Search over pressure for Hf2TiMoSi4 (Pmmm). Target change in volume per atom: −5.232 % ± 0.300 %. Method PBE, program VASP. Only 4, 8, 12 and 16 GPa are open for calculation.

The starting run, at 16 GPa, yields −9.442 %. Run one sat at the edge of the available settings and came out too low. With one side left to search, 12 GPa is next. Result: −7.516 %. Drawing a line through the last two results gives about 7.3 GPa. At 8 GPa the result is −5.356 %. This is within tolerance of the target, so the search ends.